The aim was to find the strain along [001] under uniaxial stress at which the transverse strain of CdS (zinc blende) reached -0.60 %, within 0.10 %. This was done with PET-OMAD-S calculations in UPET 0.3.1. Only the settings -3, -1.5, +1.5 and +3 % were available for the runs.

The first run, at +3 %, gave -1.27 %.

At this stage the result was too low. It is known that a crystal that is stretched in one direction usually shrinks across it, so the search moved to -1.5 %. There the value was 0.65 %.

A straight line through the last two runs reached the target at about +1.4 %. The nearest available setting was +1.5 %, which gave -0.64 %.

Since this fell within the tolerance, the search stopped after three runs.